A search was made for the pressure at which the volume per atom of GaCo2Sn (P4/mmm) equals 13.618 Å³ to within 0.040 Å³, using PBE as implemented in GPAW. Calculations are available only at 0, 3, 6 and 9 GPa, so the search is confined to these settings.

At 0 GPa, the initial run yields 13.897 Å³. Because pressure lowers the volume per atom, a result that is too high points to the side of the range where 6 GPa lies, and the run at that setting gave 13.375 Å³.

The straight line connecting the two latest results crosses the target at about 3.2 GPa, and the nearest available choice, 3 GPa, gives 13.620 Å³. The result of 13.620 Å³ at 3 GPa lies within the tolerance, and the search ends after three runs.